The question here is at which share of Ti replaced by Ge the mean nearest-neighbour distance of TiO2 (P6_222) reaches 1.7703 Å, within 0.0040 Å. Calculations with r2SCAN in VASP 6.6.1 are used to answer it. Calculations are available only at the following settings: 0, 33.3, 66.7 and 100 %.

Starting at 100 %, the result is 1.7310 Å. The opening run was placed at the edge of the range of settings. Its result fell short of the target, which leaves only the settings on one side to explore. Moving to 33.3 % gives 1.7695 Å. This is within the tolerance, so the search ends here after two runs.